For Pb4Te2SeS (Pmm2), we look for the biaxial strain in the (010) plane that brings the minimum direct gap to 1.57 eV, allowing a tolerance of 0.01 eV. Each run is a PBE0@PBE calculation in GPAW 26.7.0. All structures had first been relaxed with r2SCAN, and the calculations were then done on those structures. We are restricted here to a fixed set of settings, namely -1.6, -0.8, 0 and +0.8 %.

We begin at 0 %, which gives 1.48 eV. This is too low, and a single run does not tell us which way to go, so we make a second run at −0.8 %. It gives 1.38 eV. By a linear estimate through the last two runs, the target lies near +0.72 %. The run at +0.8 %, the nearest available setting, gives 1.57 eV. That lies close enough to the target of 1.57 eV, and the search is complete after three runs.